### Which of the crystals that contain nitrogen has the minimum direct gap I am after

Goal: among 16 crystals that contain nitrogen, one with a minimum direct gap of 0.875 eV, within 0.100 eV. I run PBEsol+D3 in SIESTA 5.4.2 on the candidates one after the other.

Here is the volume per atom of each candidate, as known from earlier work:

\begin{tabular}{lrr}
\hline
candidate & structure & volume per atom (Å³) \\
\hline
KNO2 & Imm2 & 17.88 \\
Al6PN5 & Cm & 11.71 \\
MgGeN2 & Pna2\_1 & 11.88 \\
LiZnN & half-Heusler & 9.37 \\
AlIn2N3 & P-3m1 & 11.16 \\
Ca2MgCdI2N2 & Cmm2 & 25.10 \\
GaN & wurtzite & 11.36 \\
AlN & NiAs type & 8.45 \\
Ca2MgZnI2N2 & Cmm2 & 23.74 \\
ZnSiN2 & Pna2\_1 & 10.23 \\
Al5InN6 & P31m & 11.14 \\
AlN & wurtzite & 10.41 \\
Ga3P2N & I-4m2 & 16.89 \\
GaAlN2 & P3m1 & 10.89 \\
Ca2ZnN2 & I4/mmm & 15.26 \\
MgGeN2 & R-3m & 9.51 \\
\hline
\end{tabular}

Earlier results for crystals that contain nitrogen show that those with a larger volume per atom mostly have a smaller minimum direct gap. I use this to choose the next candidate.

First run: GaN, with a minimum direct gap of 1.951 eV.

The result is above the target, so I picked Ca2ZnN2, with a larger volume per atom of 15.26 Å³. Result: 0.919 eV.

This is within tolerance, so the search ends here after two runs.